Screening titanium vacancies in crystals that contain cobalt for a wanted defect formation energy

For a set of 8 titanium vacancies in crystals that contain cobalt, the task is to find one with a defect formation energy of 2.963 eV, within 0.060 eV. Candidates are calculated one by one with PBEsol in VASP 6.6.1. The outward shift of the neighbours of each candidate is known from earlier calculations and is listed in the table below.

| candidate | crystal structure | defect | mean outward shift of neighbours (Å) |
|---|---|---|---|
| Ti2NbCo8W | Pmm2 | Ti vacancy (next to 12 Co, 2 Nb and 2 Ti), cell of 23 atoms | −0.02 |
| TiCoSb | half-Heusler | Ti vacancy, cell of 23 atoms | 0.02 |
| Ti3Co3Si2Ge | P-62m | Ti vacancy, cell of 26 atoms | −0.11 |
| Ti4Co7Ge6 | Im-3m | Ti vacancy, cell of 33 atoms | −0.04 |
| TiCoCuO4 | Imma | Ti vacancy, cell of 27 atoms | 0.15 |
| TiCo2 | cubic Laves | Ti vacancy, cell of 23 atoms | −0.04 |
| TiCoAs | half-Heusler | Ti vacancy, cell of 23 atoms | −0.04 |
| Ti3NbCo8 | P-4m2 | Ti vacancy (next to 12 Co, 2 Nb and 2 Ti), cell of 23 atoms | −0.03 |

Earlier results for titanium vacancies in crystals that contain cobalt show that those with a larger outward shift of the neighbours mostly have a higher defect formation energy. This was used to guide the choice of the next candidate. For the first candidate, the Ti vacancy in TiCo2, the result is 2.083 eV. Since the value is too low, the next candidate is the Ti vacancy in Ti2NbCo8W, with a larger outward shift of the neighbours of −0.02 Å. Its result is 3.228 eV. A straight line through the last two results suggests an outward shift of the neighbours near −0.02 Å. Of those remaining, the Ti vacancy in Ti3NbCo8 (−0.03 Å) is closest, and it gives 2.985 eV. This crystal is therefore the one the search was looking for.